This part of the data set looks for a crystal among 11 crystals of three elements whose maximum zone-centre phonon frequency without LO shift is 463.4 cm⁻¹, to within 10.0 cm⁻¹. Candidates are calculated one after the other with revPBE+D3(BJ) in SIESTA.

Before any calculation of the target property, the mean atomic mass of every candidate was already available, as listed below.

```
candidate  structure  mean atomic mass (u)
GaInP2           R3m                    62
ZnCu2O4     I4_1/amd                    37
MgZnO2         P-6m2                    30
ZnAu2O4     I4_1/amd                    75
In3SbP2         P3m1                    88
Mg4As2Te       P-6m2                    54
ZnSiN2           R3m                    30
Rb2ICl        P4/mmm                    83
Mg4As2Se       P-6m2                    47
Mg4As2S        P-6m2                    40
Ga3SbAs2        Imm2                    80
```

For crystals of three elements, earlier results show that the mean atomic mass and the maximum zone-centre phonon frequency without LO shift mostly move in opposite directions, with a higher mean atomic mass usually meaning a lower maximum zone-centre phonon frequency without LO shift. This pattern guided which candidates were tried.

A first calculation, for Mg4As2Te, returns 423.9 cm⁻¹. The value falls short, so Mg4As2S is calculated next, as its mean atomic mass of 40 u is lower. This gives 458.2 cm⁻¹. With this the search ended, since this crystal meets the target of 463.4 cm⁻¹, after two runs in total.